The question is this. At what biaxial strain in the (10-10) plane does the minimum direct gap of Na2Sb4O11 (R-3c) reach 0.70 eV, within 0.03 eV? We answer it with PBEsol calculations in CP2K. The calculations used structures already relaxed with a different method, r2SCAN. Runs are only possible at -1, 0, +1 and +2 %.

The first run is at +2 %. It gives 0.63 eV.

Starting at an extreme setting gave a value that was too low. Only one direction is now open. The next run uses +1 % and returns 0.78 eV.

We stop here with no setting found. Between the neighbours +1 % and +2 %, the results straddle 0.70 eV. Neither is within the tolerance. +2 % is nearest, giving 0.63 eV. A straight line through both results hits the target at around +1.5 %.